Biaxial strain in the (010) plane and the density of Na2CuF4 (P2_1/c)

The target was a density of 3.499 g/cm³, within 0.006 g/cm³, for Na2CuF4 (P2_1/c), to be reached by choosing the biaxial strain in the (010) plane. The calculations were done with PBEsol in GPAW 26.7.0. The settings open to the runs were limited to -1.2, 0, +1.2 and +2.4 %.

The search began at -1.2 %, which gave 3.626 g/cm³. The last value was too high. The next setting, 0 %, was taken from the side indicated by the fact that stretching a crystal usually lowers its density, and the run gave 3.585 g/cm³.

A straight line through the last two runs reached the target at about +2.5 %. The nearest available setting was +2.4 %, which gave 3.498 g/cm³. This met the target within the tolerance. In all, three runs were made.